Biaxial strain in the (010) plane and the density of Hf2VS6 (C2/m)

At which biaxial strain in the (010) plane does the density of Hf2VS6 (C2/m) come to 5.249 g/cm³, within a tolerance of 0.020 g/cm³? This is established through calculations with PBE+D3(BJ) using VASP. Results can be obtained at 0, +1.2, +2.4 and +3.6 %, and at no other settings.

At 0 %, the first run produces a value of 5.577 g/cm³. The result so far is too high. The relation that stretching a crystal usually lowers its density determines the side on which the search continues, and the calculation at +2.4 % yields 5.348 g/cm³.

Drawing a straight line through the two most recent runs gives an estimate of about +3.4 %. Of the available settings, +3.6 % lies nearest, and the run there gives 5.235 g/cm³. This agrees with the target within the tolerance, so no further calculation is required.